The share of Si replaced by Sn at which the shear modulus of Si (I4/mmm) comes to 18.2 GPa, within 0.8 GPa, is sought. Calculations were performed with MACE-MPA-0 in MACE. No settings other than 0, 25, 50, 75 and 100 % were considered in the calculations.

At 0 %, the first run yields 32.8 GPa. A value that was too high was obtained in the first run, which used one of the two extreme settings. The remaining candidates all lay on one side, and 25 % was taken next. The result was 20.1 GPa. The last step was in the right direction but insufficient, so the search is continued at 75 %, where 12.9 GPa is obtained. The target lies between the results at 25 % and 75 %, so 50 %, which lies between them, is taken next. It gives 18.2 GPa. This value lies within the tolerance, so the search was concluded after four runs.

The following table lists every run described above, in the order of execution.

| share replaced (%) | shear modulus (GPa) |
|---|---|
| 0 | 32.8 |
| 25 | 20.1 |
| 75 | 12.9 |
| 50 | 18.2 |